The aim of this series is to determine at which share of S replaced by Se the band gap of InS (R-3m) reaches 1.352 eV, within 0.030 eV. Calculations with G0W0@r2SCAN in VASP 6.6.1 are used to answer this. Prior to these calculations, the crystal structures had been relaxed with HSE06+D3. The available settings are limited to 0, 12.5, 62.5, 87.5 and 100 %, and calculations at intermediate values are not possible.

The initial run was made at 87.5 % and produced 1.407 eV. The value exceeds the target, but from one run it cannot be told which way to go. A second calculation at 62.5 % was carried out for this reason and yielded 1.540 eV.

On a straight-line estimate through the last two results, the target lies at about 98 %. The next run was therefore made at 100 %, the nearest possible setting, and gave 1.331 eV. The result is within the tolerance, so no further runs are required.